## Looking through crystals that contain indium for a given band gap

The question is which of 11 crystals that contain indium has a band gap of 1.674 eV, within 0.100 eV. I calculated the band gap for one candidate at a time, with HSE06 in the unnamed code. The structures were not relaxed with the method used here. That step was done with r2SCAN.

The candidates and their known mean atomic mass:

| candidate | structure | mean atomic mass (u) |
|---|---|---|
| In2CuAsSe2 | I-4m2 | 87.7 |
| SrMg2ZnIn | I4mm | 63.3 |
| In6Ni | P4/mmm | 106.8 |
| Sc3Ga2InN6 | Cm | 39.4 |
| AlInO3 | R32 | 38.0 |
| Ga5InP6 | P3m1 | 54.1 |
| InAs | rock salt | 94.9 |
| GaInN2 | Pmc2_1 | 53.1 |
| In2AsP | P-4m2 | 83.9 |
| AlIn3O6 | R3 | 46.7 |
| La2InSi | Amm2 | 105.2 |

Earlier results tell us something about crystals that contain indium. When the mean atomic mass is higher, the band gap is mostly smaller. I relied on that.

The search began with InAs. That gives 0.000 eV. The value is too low. Next came SrMg2ZnIn, with a lower mean atomic mass of 63.3 u. That gives 0.000 eV. This falls short. AlInO3 has a lower mean atomic mass, 38.0 u, so I tried it next. It gives 4.255 eV. The linear estimate from the last two results points to a mean atomic mass near 53.3 u. The closest remaining candidate is GaInN2, with 53.1 u. Its result is 1.593 eV. That settles it, after four runs in total.